The density of GdGa (Cmcm) was calculated with UPET 0.3.1 at the PET-OMat-S level for several values of the biaxial strain in the (001) plane, until a value of 7.62 g/cm³ was reached within 0.01 g/cm³. The available settings are restricted to -0.5, 0, +0.5 and +1 %.

The first calculation, performed at +1 %, yielded 7.54 g/cm³.

The value obtained so far was too low. Since stretching a crystal usually lowers its density, the search moved to 0 %, which gave 7.62 g/cm³.

Agreement within the tolerance was thereby reached after two runs, and the search was ended.